For Si3Sn (P3), we search for the share of Sn replaced by C that brings the density to 3.291 g/cm³, within 0.060 g/cm³. Each run uses MACE-MPA-0 in MACE. Only the settings 0, 33.3, 66.7 and 100 % are available for a run, and the search stays within them.

At 66.7 %, the first calculation yields 3.119 g/cm³. The result lies below the target, and one run leaves the direction open. We therefore calculate at 33.3 % and find 3.397 g/cm³. Since 3.291 g/cm³ falls between the results of the adjacent settings 33.3 % and 66.7 %, and both lie outside the tolerance, no setting succeeds. The nearest is 33.3 % with 3.397 g/cm³. A linear estimate puts the target at roughly 46 %.